Which of 13 crystals of space group Pm has a Young's modulus of 98.50 GPa, within 4.00 GPa? The Young's modulus is calculated for one candidate at a time, with PET-OMat-S+D3(BJ) in UPET.

Each candidate has a known mean nearest-neighbour distance. These values come from earlier calculations and are listed below.

| candidate | mean nearest-neighbour distance (Å) |
|---|---|
| W4Te3Se5 | 2.58 |
| GaInTeSe | 2.59 |
| As3PSe6 | 2.48 |
| AlInTeSe | 2.57 |
| Sb4Te4SeS | 2.88 |
| Bi5As3Te6 | 2.91 |
| SiSnSe2S2 | 2.44 |
| Mg4TeSe2S | 2.53 |
| SiGe3Sn2N8 | 1.84 |
| AlInSbAs | 2.57 |
| GaSb3Te4Se2 | 2.85 |
| AlGaIn2Te2Se2 | 2.58 |
| YAlGa2N4 | 1.95 |

A rule from earlier results applies to crystals of space group Pm. Those with a larger mean nearest-neighbour distance mostly have a lower Young's modulus. So the mean nearest-neighbour distance guides the choice.

For GaSb3Te4Se2, the first candidate, the calculation gives 41.20 GPa. Too low. We move to a smaller mean nearest-neighbour distance and pick As3PSe6 (2.48 Å). The result is 44.26 GPa. The value is below the target. Next is YAlGa2N4, with a smaller mean nearest-neighbour distance of 1.95 Å. It gives 167.09 GPa. That is too high. So a crystal with a larger mean nearest-neighbour distance comes next: SiSnSe2S2, whose mean nearest-neighbour distance is 2.44 Å. It gives 49.47 GPa. Summary of the search: four runs in total, and no crystal found. Judging by the results and the guiding rule, the wanted mean nearest-neighbour distance lies between 1.95 Å and 2.44 Å. No untried candidate has a value in this interval. Nearest was SiSnSe2S2, with 49.47 GPa.